Search among films that contain gallium for a given band gap

Calculations with PBEsol in Quantum ESPRESSO, one candidate at a time, look for a band gap of 1.6 eV within 0.1 eV among 11 films that contain gallium. Known mean nearest-neighbour distances of the candidates, taken from earlier calculations, are listed below.

| candidate | crystal structure | film | mean nearest-neighbour distance (Å) |
|---|---|---|---|
| GaInBi2(11-20) | P3m1 | 4.6 Å | 2.746 |
| GaIn2P3(11-20) | P3m1 | 6.1 Å | 2.431 |
| ZnGa4Ni(100) | C2/m | 6.7 Å | 2.398 |
| GaBi(001) | P4/nmm | 14.1 Å | 2.910 |
| GaAgTe2(110) | I-42d | 11.1 Å | 2.628 |
| GaInAsN(11-20) | P3m1 | 3.8 Å | 2.030 |
| GaAl3N4(010) | Cm | 4.7 Å | 1.834 |
| GaInO3(100) | C2/m | 6.4 Å | 1.914 |
| AlGaInP3(11-20) | P3m1 | 7.9 Å | 2.365 |
| GaInN2(11-20) | R3m | 8.4 Å | 1.957 |
| AlGa2In2P5(010) | Imm2 | 4.0 Å | 2.336 |

The search is guided by earlier results for films that contain gallium: where the mean nearest-neighbour distance is larger, the band gap is mostly smaller.

Candidate 1 is GaInAsN(11-20), with a band gap of 1.8 eV. The value is above the target, so the next candidate has a larger mean nearest-neighbour distance. This is AlGa2In2P5(010) (2.336 Å), which gives 1.6 eV. Close enough to 1.6 eV, so this is the crystal sought.